## Progress on screening crystals that contain selenium by Debye temperature

This search goes through 10 crystals that contain selenium looking for a Debye temperature of 247.03 K, within 3.00 K. We run PET-OMAD-S in UPET on one candidate at a time.

The table below collects the mean nearest-neighbour distance of each candidate, taken from earlier calculations.

| candidate | structure | mean nearest-neighbour distance (Å) |
|---|---|---|
| Pb5Se3S2 | C2/m | 2.9852 |
| RbInSe2 | R-3m | 2.9350 |
| TiSn3Se4S4 | Cm | 2.5378 |
| Cd2SeS | Pmn2_1 | 2.5491 |
| Hg5Te4Se | R3m | 2.7706 |
| ZnHgTeSe | R3m | 2.5912 |
| ZnBe2Cd3Se5S | P3m1 | 2.3873 |
| Ge3SnSe2S6 | R-3m | 2.4551 |
| Al2Ag2Se3S | C2 | 2.3741 |
| La4Se3S | Pm-3m | 2.9908 |

Previous calculations on crystals that contain selenium show a pattern: where the mean nearest-neighbour distance is larger, the Debye temperature is mostly lower. This steers our choice.

1. The first candidate is Ge3SnSe2S6, and it gives 314.11 K.
2. The result is above the target, so the next pick has a larger mean nearest-neighbour distance. That is Hg5Te4Se, with 2.7706 Å, and it gives 125.12 K.
3. Drawing a straight line through the two latest results, the target should sit at a mean nearest-neighbour distance of roughly 2.5671 Å. Among those left, Cd2SeS is nearest at 2.5491 Å. Its result is 191.34 K.
4. That is too low, so we moved to a crystal with a smaller mean nearest-neighbour distance: TiSn3Se4S4, at 2.5378 Å. It gives 246.27 K.

This crystal meets the target of 247.03 K, which completes the search.